**Screening crystals of space group Amm2 for a given mean nearest-neighbour distance**

Among 15 crystals of space group Amm2, one is sought whose mean nearest-neighbour distance equals 2.54 Å within 0.04 Å. Each candidate is calculated in turn with PBE in VASP 6.6.1. The table lists each candidate together with its mean atomic mass, which is already known.

| candidate | mean atomic mass (u) |
|---|---|
| Zr3HfCN3 | 63 |
| TaW | 182 |
| NaLiTa2O6 | 49 |
| MnFeCoNi | 57 |
| In7Au4Bi | 150 |
| Zn3CdO4 | 47 |
| LaZrGa2Pb2 | 131 |
| Ba2TiRuO6 | 52 |
| KTaO3 | 54 |
| TiVSi4 | 35 |
| KAgH2O2 | 30 |
| NbWO5 | 51 |
| Ba2CaZrHf2O9 | 60 |
| GaIn3As3P | 84 |
| In3AuAs3P | 100 |

For crystals of space group Amm2, earlier results show a general trend: where the mean atomic mass is higher, the mean nearest-neighbour distance is mostly larger. This trend guides the choice.

Starting with Ba2CaZrHf2O9, the search obtains a mean nearest-neighbour distance of 2.20 Å.

The result lies below the target, so the search turns to In3AuAs3P, whose mean atomic mass of 100 u is higher. Its calculated value is 2.56 Å.

This crystal meets the target of 2.54 Å within the tolerance, and the search ends after two runs.